Out of 10 crystals of space group Immm that contain nitrogen, we want the one with a density of states near the Fermi level of 0.305 states/eV per atom, within 0.005 states/eV per atom. Candidates are calculated in turn with SCAN, using VASP 6.6.1. The atoms sit where a prior r2SCAN relaxation put them. For all candidates the mean atomic mass is known in advance:

| candidate | mean atomic mass (u) |
|---|---|
| Zr4HfN5 | 61.34 |
| Ti3CN2 | 30.60 |
| Hf3CN2 | 95.92 |
| Zr4TiN5 | 48.28 |
| Zr4NbN5 | 52.78 |
| Zr4MoN5 | 53.09 |
| ZrTi4N5 | 35.27 |
| Zr3CN2 | 52.28 |
| V3CN2 | 32.14 |
| ZrHf4N5 | 87.52 |

In earlier results for crystals of space group Immm that contain nitrogen, the density of states near the Fermi level was mostly lower where the mean atomic mass was higher. This tells us which candidate to try next.

Starting with Ti3CN2, we get 0.349 states/eV per atom. Since that is too high, we choose V3CN2, with a higher mean atomic mass of 32.14 u, and obtain 0.702 states/eV per atom. The result for V3CN2 moved away from the target, against the rule of thumb, so mean atomic mass is not all that counts. We continue. Since that is too high, we choose Hf3CN2, with a higher mean atomic mass of 95.92 u, and obtain 0.245 states/eV per atom. A linear estimate through the last two points suggests a mean atomic mass near 87.55 u. ZrHf4N5, with 87.52 u, is the nearest candidate left, and it gives 0.283 states/eV per atom. That is too low, so the next pick has a lower mean atomic mass: Zr4HfN5, at 61.34 u. It gives 0.306 states/eV per atom. That is close enough to 0.305 states/eV per atom. This crystal is the answer, and the search took five runs.